To establish the biaxial strain in the (001) plane that gives Ga4SbAs2P (P-42m) a volume per atom of 23.927 Å³, within 0.040 Å³, a series of PBEsol calculations is run in GPAW. Calculations are available only at 0, +1, +2 and +3 %.

The search begins at 0 %, where the result is 23.698 Å³. The value obtained so far is too low. Since stretching a crystal usually gives it more volume, the next setting is +1 %, which gives 23.948 Å³. The value is thus close enough to the target of 23.927 Å³, and the search concludes. By interpolation between the runs, the exact target of 23.927 Å³ would correspond to about +0.92 %.